# Target elastic constant C12 among crystals of space group F-43m that contain gold

Which of 9 crystals of space group F-43m that contain gold has an elastic constant C12 of 160.6 GPa, within 4.0 GPa? I calculate the elastic constant C12 with SevenNet-l3i5 in SevenNet, one candidate at a time.

The mean nearest-neighbour distance of each candidate is known from earlier calculations and is listed below.

| candidate | mean nearest-neighbour distance (Å) |
|---|---|
| Cu2AuSn | 2.779 |
| CoCu2Au | 2.590 |
| LaCdCuAu | 3.065 |
| YCu4Au | 2.657 |
| CaLiAlAu | 2.911 |
| Cu2AuPt | 2.679 |
| GaNiCuAu | 2.624 |
| InCu2Au | 2.755 |
| CuAuPtSn | 2.807 |

Earlier results for crystals of space group F-43m that contain gold show that those with a larger mean nearest-neighbour distance mostly have a lower elastic constant C12. I used this to choose among the candidates.

I start with Cu2AuSn, whose elastic constant C12 comes out at 113.4 GPa.

The result is too low. I move to a smaller mean nearest-neighbour distance and try GaNiCuAu (2.624 Å), which gives 160.8 GPa.

So this crystal is the one I was looking for, found after two runs.